Which strain along [110] under uniaxial stress gives GaAs (zinc blende) a transverse strain of 0.390 %, within 0.050 %? To find out, we calculate the transverse strain with LDA in CP2K at several settings. Only the settings -2.4, -1.2, +1.2 and +2.4 % are open to calculation, and no values in between can be tried.

Starting at +2.4 %, we find −0.555 %. So far the value is too low. Physics gives a clear hint here: a crystal that is stretched in one direction usually shrinks across it. Following that hint, we move to +1.2 % and obtain −0.277 %.

Drawing a straight line through the last two results, we expect the target at roughly −1.7 %. We run at −1.2 %, the closest available setting, and obtain 0.274 %. Right direction, not far enough. At −2.4 %, one step further, the result is 0.547 %. The search ends without a match. Of the two neighbouring settings −2.4 % and −1.2 %, whose results enclose 0.390 %, −1.2 % comes closest with 0.274 %, though still outside the tolerance. If we draw a straight line between the two results, it meets the target at about −1.7 %.